Determination of the strain along [0001] under uniaxial stress at which AuPt (WC type) attains a prescribed transverse strain

Calculations with PBEsol, performed with SIESTA, are used to establish at which strain along [0001] under uniaxial stress the transverse strain of AuPt (WC type) comes to −0.16 % within 0.03 %. The settings open to calculation are restricted to -1, -0.5, +0.5 and +1 %.

A value of 0.15 % results from the first run, at −0.5 %. Because the current result is too high and a crystal that is stretched in one direction usually shrinks across it, the search proceeds to +0.5 %. The value found there is −0.15 %. With this result the target of −0.16 % is reached within the tolerance, and the search is ended.